### Progress report: pressure and the volume per atom of CaMoO3 (cubic perovskite)

The question for CaMoO3 (cubic perovskite) is at which pressure its volume per atom reaches 12.22 Å³, within 0.03 Å³. I am answering it with PBE calculations in VASP 6.6.1. I have set up calculations at 0, 3, 6 and 12 GPa only. Settings between these values are not possible.

I started at 0 GPa, which gives 12.39 Å³. The value so far was too high. Since pressure lowers the volume per atom, I moved to 3 GPa, on the side this points to, and obtained 12.20 Å³. This result lies within the tolerance, and I ended the search at this point. An interpolation between the runs places the setting for exactly 12.22 Å³ near 2.68 GPa.